## Finding the pressure at which AlIr (CsCl type) reaches a set volume per atom

I search for the pressure that gives AlIr (CsCl type) a volume per atom of 13.082 Å³ (tolerance 0.040 Å³), calculating with PBEsol in Quantum ESPRESSO. My calculations are restricted to 0, 4, 8, 12 and 16 GPa, so the answer has to come from those runs.

The first setting I try is 0 GPa. Result: 13.358 Å³. The last result is too high, and pressure lowers the volume per atom. I therefore chose 8 GPa as the next setting. Result: 12.960 Å³. A straight line through the last two runs reaches the target at about 5.5 GPa. The nearest available setting is 4 GPa, which gives 13.151 Å³. I end the search without a match. 13.082 Å³ lies between the results for 4 GPa and 8 GPa, which are neighbours, yet both miss by more than the tolerance. 4 GPa comes nearest with 13.151 Å³. Interpolating linearly between them, I would expect 13.082 Å³ at about 5.4 GPa.